Among 9 crystals of space group Cm, I searched for one with a formation energy within 0.07 eV/atom of -0.54 eV/atom, calculating the candidates one at a time with SevenNet-l3i5 in SevenNet 0.13.0.

The table below gives the known mean atomic mass of every candidate.

```
candidate,mean atomic mass (u)
Rb6ScAlO6,48.62
Zn3Cd2Te3Se2,96.17
MgZn2Cd3O6,49.02
Cd3SeS2,80.05
AlIn3O6,46.74
BaZr2PbO6,62.30
AlGaIn4As5P,80.13
In3SbAs2,102.68
CoCu,61.24
```

For crystals of space group Cm, earlier results indicate that a higher mean atomic mass mostly goes with a higher formation energy, and I chose the candidates with this in mind.

A first run for In3SbAs2 gives -0.19 eV/atom. Since the result is too high, the next candidate has a lower mean atomic mass. I chose Zn3Cd2Te3Se2 (96.17 u), which gives -0.54 eV/atom. So this is the crystal that the search was meant to find, reached after two runs.